This workflow looks for the strain along [010] under uniaxial stress that brings the band gap of PdPtSe3S (P2_1) to 0.52 eV, with a tolerance of 0.02 eV. The calculations use rev-vdW-DF2 in VASP. Only the settings -3, -1.5, 0 and +1.5 % can be computed.

At +1.5 %, the first calculation gives 0.18 eV. Because the first run was made at an extreme setting and came out too low, every remaining choice lies on one side of it. The workflow therefore moves to -1.5 %, and this run returns 0.42 eV.

A straight line through the last two runs reaches the target at about -2.8 %. The nearest available setting is -3 %, which gives 0.53 eV. The search is complete after three runs, because this value is within the tolerance.